### Matching a desired mean nearest-neighbour distance across crystals of space group R3m that contain oxygen

Which of 13 crystals of space group R3m that contain oxygen has a mean nearest-neighbour distance of 2.125 Å, within 0.010 Å? The mean nearest-neighbour distance is determined for one candidate at a time with MACE 0.3.16 using MACE-MPA-0.

The mean atomic mass of every candidate is already known and is listed in the following table.

| candidate | mean atomic mass (u) |
|---|---|
| MgSO | 24 |
| Zn3Ga2O6 | 39 |
| SrCaIr3O8 | 64 |
| SrMgSO | 40 |
| GaAsO3 | 39 |
| CaSn2PbO6 | 58 |
| ZnAlGaO4 | 32 |
| K2ZrAlBO6 | 28 |
| TiSi3O8 | 22 |
| Sc2CdO4 | 38 |
| AlInO3 | 38 |
| Zn5Cd2O7 | 47 |
| Sc3PO7 | 25 |

Earlier results for crystals of space group R3m that contain oxygen show that those with a higher mean atomic mass mostly have a larger mean nearest-neighbour distance, and this trend guided the choice of candidates.

Beginning with TiSi3O8, one obtains a mean nearest-neighbour distance of 1.634 Å.

As the result falls short of the target, the search turns to a crystal with a higher mean atomic mass, namely CaSn2PbO6 (58 u), and obtains 2.119 Å.

The crystal thus satisfies the requirement, and the search concluded after two runs.